GaIn2SbAs2 (P-3m1): finding the biaxial strain in the (0001) plane that gives the wanted mean nearest-neighbour distance

The question here is which biaxial strain in the (0001) plane gives GaIn2SbAs2 (P-3m1) a mean nearest-neighbour distance of 2.8008 Å, within 0.0010 Å. I calculated it with MACE-MPA-0 in MACE 0.3.16. I have -2.4, -1.6, -0.8 and 0 % to choose from when setting up runs, and nothing in between.

At -0.8 % the result is 2.8130 Å. The result so far is too high. Since stretching a crystal usually moves its atoms apart, I moved to -2.4 %, which gives 2.8006 Å.

This meets the target of 2.8008 Å within the tolerance, and I stopped after two runs. If I interpolate between runs, the setting for exactly 2.8008 Å is about -2.374 %.